## A hunt through crystals of space group Fm-3m for a given formation energy

Can one of 11 crystals of space group Fm-3m reach a formation energy of -2.93 eV/atom? A match within 0.10 eV/atom counts. We test candidates one after another with SevenNet-0, run in SevenNet.

Earlier calculations supply one number per candidate: its mean nearest-neighbour distance. The table gives these numbers.

| candidate | mean nearest-neighbour distance (Å) |
|---|---|
| Rb2SnI6 | 3.20 |
| Li8I7Cl | 2.91 |
| AgW3 | 2.78 |
| Ba2NbAlO6 | 2.17 |
| Cs2AgSbCl6 | 2.92 |
| Ba2NbSnO6 | 2.26 |
| NiW3 | 2.69 |
| YAl3 | 2.92 |
| Ba2ZrTaO6 | 2.24 |
| Ba2HfTaO6 | 2.24 |
| Na3ScF6 | 2.23 |

A rule of thumb guides the next pick. In earlier results for crystals of space group Fm-3m, those with a larger mean nearest-neighbour distance mostly have a higher formation energy.

1. First up is AgW3, with a formation energy of 0.50 eV/atom.
2. The result is above the target. We turn to a crystal with a smaller mean nearest-neighbour distance: Ba2NbAlO6, at 2.17 Å. Its result is -2.92 eV/atom.

This crystal is the one that was sought, and the search stops.